At which strain along [0001] under uniaxial stress does the transverse strain of GaTlAsP (P3m1) come to -0.20 %, within a tolerance of 0.05 %? Calculations with PBEsol, carried out in VASP, are used to answer this. Runs were possible at -2, -1, +1 and +2 % only, and the discussion below is confined to these settings.

A first run is made at -1 %, yielding 0.24 %. At +2 %, the calculation gives -0.44 %. This setting was selected because the preceding value was too high and because a crystal that is stretched in one direction usually shrinks across it. A linear estimate based on the last two runs places the target near +0.9 %. The closest setting that can be used is +1 %, and there the result is -0.23 %. The deviation from the target is within the tolerance. The search is accordingly complete after three runs.